# Crystals that contain ruthenium screened for a wanted density

This section identifies which of 12 crystals that contain ruthenium has a density of 10.32 g/cm³, within 0.20 g/cm³. We calculated candidates one by one with MACE-MPA-0 in MACE. The mean atomic mass of each candidate is known and given in the table.

```json
[
  {"candidate": "LaAl2RuO6", "structure": "R32", "mean atomic mass (u)": 39},
  {"candidate": "Co8RhRu", "structure": "P3m1", "mean atomic mass (u)": 68},
  {"candidate": "NiRu7", "structure": "Im-3m", "mean atomic mass (u)": 96},
  {"candidate": "CoNiRu2Si8", "structure": "P4mm", "mean atomic mass (u)": 45},
  {"candidate": "RuBiO3", "structure": "R3m", "mean atomic mass (u)": 72},
  {"candidate": "LaRu3Si2", "structure": "P6/mmm", "mean atomic mass (u)": 83},
  {"candidate": "RuGe", "structure": "CsCl type", "mean atomic mass (u)": 87},
  {"candidate": "RuMo", "structure": "P-3m1", "mean atomic mass (u)": 99},
  {"candidate": "Sr2RuSnO6", "structure": "Fm-3m", "mean atomic mass (u)": 49},
  {"candidate": "Ta2AlRuPb4O12", "structure": "I4/mmm", "mean atomic mass (u)": 76},
  {"candidate": "NiRu2SiGe2", "structure": "P3m1", "mean atomic mass (u)": 72},
  {"candidate": "CoNiIr2Ru4", "structure": "P4/mmm", "mean atomic mass (u)": 113}
]
```

The choice of candidates followed a trend from earlier results for crystals that contain ruthenium. In these, the mean atomic mass and the density mostly rise together.

The first candidate is NiRu2SiGe2. Its density is 9.10 g/cm³. To raise the result, we chose LaRu3Si2, whose mean atomic mass is higher (83 u). This gives 8.13 g/cm³. The result for LaRu3Si2 runs against the expected trend. So the mean atomic mass does not fully determine the outcome. To raise the result, we chose RuMo, whose mean atomic mass is higher (99 u). This gives 10.97 g/cm³. A straight line through the last two results points to a mean atomic mass near 95 u. The nearest candidate left is NiRu7 (96 u), and it gives 11.36 g/cm³. With NiRu7, the value moved away from the target. The mean atomic mass is therefore not all that matters, and we continued the search. To lower the result, we chose RuGe, whose mean atomic mass is lower (87 u). This gives 10.42 g/cm³. This crystal meets the target of 10.32 g/cm³, and the search ends.